Screening crystals of space group P-43m by reflectance at 589 nm

The target is a reflectance at 589 nm of 59.55 %, within 2.00 %, and the candidates are 9 crystals of space group P-43m. Calculations with PBEsol in VASP 6.6.1 are run for one of them at a time.

Before choosing, we list the band gap of each candidate, which earlier calculations have already provided.

```
candidate,band gap (eV)
ScB3N4,2.8
MgCd7Si4,0.0
ScGa3N4,2.4
Li8AlGa3Rh4,0.0
Mg3ZnS4,2.9
Mg3ZnSe4,2.1
CaHF,3.6
Sc3GaN4,1.9
Mg3Cd5Si4,0.0
```

In earlier results for crystals of space group P-43m, the band gap and the reflectance at 589 nm mostly move in opposite directions: a larger band gap tends to come with a lower reflectance at 589 nm. This informs which candidate we take. For ScGa3N4, the first candidate, the reflectance at 589 nm is 21.74 %. We are below the target, so we move to a smaller band gap and take MgCd7Si4 (0.0 eV). The result is 60.27 %. So this is the crystal in question, and no further candidates need to be checked.